Selecting a crystal from films that contain lithium by its work function

Goal: one of 12 films that contain lithium with a work function of 3.702 eV, within 0.050 eV. Candidates are calculated singly with PBEsol in VASP 6.6.1.

I list below the known mean nearest-neighbour distance of the candidates, as obtained in earlier calculations.

| candidate | crystal structure | film | mean nearest-neighbour distance (Å) |
|---|---|---|---|
| LiCo2AgO4(010) | C2/m | 4.3 Å | 1.88 |
| Na2LiTe3(100) | Cmcm | 7.0 Å | 2.97 |
| LiMoO2(11-20) | R-3m | 8.3 Å | 2.01 |
| Li5Mg6Al9(111) | – | 12 Å, Mg at the surface | 2.78 |
| LiMg(110) | CsCl type | 14.5 Å | 2.94 |
| Ba3Li8In4(100) | – | 7 Å, Li at the surface | 2.96 |
| Li3AlGa2O6(100) | C2/m | 4.2 Å | 1.90 |
| LiLaSb2(100) | P4/nmm | 4.3 Å | 2.80 |
| Li2GaPTe(110) | P4/mmm | 7.6 Å | 2.52 |
| LiMgPtSn(110) | F-43m | 4.5 Å | 2.68 |
| LiZn3(0001) | P6_3/mmc | 8.6 Å | 2.67 |
| Li2Pt(11-20) | P6/mmm | 6.3 Å | 2.42 |

In earlier results for films that contain lithium, the work function mostly went down when the mean nearest-neighbour distance went up. This guides the search. The first candidate is Ba3Li8In4(100), with a work function of 2.838 eV. Below the target. A crystal with a smaller mean nearest-neighbour distance comes next, Li2GaPTe(110) with 2.52 Å, giving 4.526 eV. Too high, so I move to a larger mean nearest-neighbour distance and pick LiMg(110) (2.94 Å). The result is 3.696 eV. This is the crystal I was looking for, so the search ends here.